This search looked for the biaxial strain in the (010) plane that gave Na2CO3 (C2/m) a minimum direct gap of 4.96 eV, within 0.01 eV. The minimum direct gap was calculated with r2SCAN, using VASP 6.6.1. The only settings at which runs could be carried out were -1, 0, +1 and +2 %.

The first setting tried was -1 %, and the result was 5.05 eV.

The value from the first run was too high, and that run had been made at one end of the range of settings. This left only settings on one side, and of these 0 % was run next, giving 4.96 eV.

This met the target of 4.96 eV within the tolerance, so the search was complete.